Which of the films with (110) faces has the wanted electron affinity?

Our goal is an electron affinity of 1.4 eV, within 0.1 eV, among 16 films with (110) faces. We compute the electron affinity of one candidate after another with r2SCAN in VASP 6.6.1. All structures here are relaxed beforehand with PBEsol.

The next table collects the band gap for each candidate, as found in earlier calculations.

```
candidate       crystal structure                     film  band gap (eV)
SnC(110)              zinc blende          5.3 Å, H-capped           2.58
HfSiO4(110)              I4_1/amd                    9.3 Å           5.08
LiGaS2(110)                Pna2_1                   10.1 Å           2.26
ZrO2(110)                I4_1/amd                    8.5 Å           4.14
KHS(110)                   P2_1/m                    9.5 Å           3.87
AlSb(110)                       –   9 Å, Sb at the surface           0.90
ZrPtGe(110)          half-Heusler                   10.8 Å           0.23
AlB2N3(110)                     –   8 Å, Al at the surface           0.33
CdTe(110)             zinc blende                   18.4 Å           1.62
ScInN2(110)                P4/mmm                   11.4 Å           0.42
Ba2PtH6(110)                 Cmce                    5.4 Å           2.42
Mg2Sn(110)           antifluorite                   14.3 Å           0.40
La2YCu3O6(110)               C2/m                    7.2 Å           2.67
InAs(110)                       –  11 Å, As at the surface           1.00
AlP(110)              zinc blende                   11.6 Å           1.56
ScAlN2(110)                P4/mmm                   12.9 Å           1.61
```

Earlier results on films with (110) faces point to a trend: where the band gap is larger, the electron affinity is mostly smaller. This trend guides the choice.

We begin the search with ZrPtGe(110) and obtain 3.8 eV. Since the value lies above the target, we move to a larger band gap and take KHS(110), at 3.87 eV. It yields 0.9 eV. Joining the last two results with a straight line, we expect the target near a band gap of 3.24 eV. The nearest candidate left is La2YCu3O6(110), with 2.67 eV. It yields 1.4 eV. This is the crystal we are looking for, so the search stops here.